This search uses PBE+D3(BJ) in GPAW 26.7.0 to find out at which pressure the Fermi velocity of PtSe2 (CdI2 type) comes to 4.728 ×10⁵ m/s, within 0.010 ×10⁵ m/s. The available settings are limited to 0, 0.5, 1, 1.5 and 2 GPa.

At 0 GPa, the first result is 4.654 ×10⁵ m/s. Run one used an extreme setting, and its value was too low. That leaves settings on one side only, and 1 GPa comes next, giving 4.790 ×10⁵ m/s.

Using a straight line through the two latest runs, the estimate is about 0.54 GPa. The nearest setting available is 0.5 GPa. Result: 4.725 ×10⁵ m/s. That is within tolerance of the target, so the search stops here after three runs.